For CS2 (rutile), a change in volume per atom of -15.76 % is wanted, within 0.50 %. The pressure that gives it is found from r2SCAN+rVV10 calculations in VASP 6.6.1. Calculations can be carried out at 0.5, 1, 1.5 and 2 GPa, and at no other settings.

A first run at 1.5 GPa gives -13.51 %. The value is too high. Which way to go cannot be told from one run. A second run at 2 GPa gives -16.06 %. This is within the tolerance, and the search ends. The exact target, -15.76 %, is expected at about 1.941 GPa by interpolation between the runs.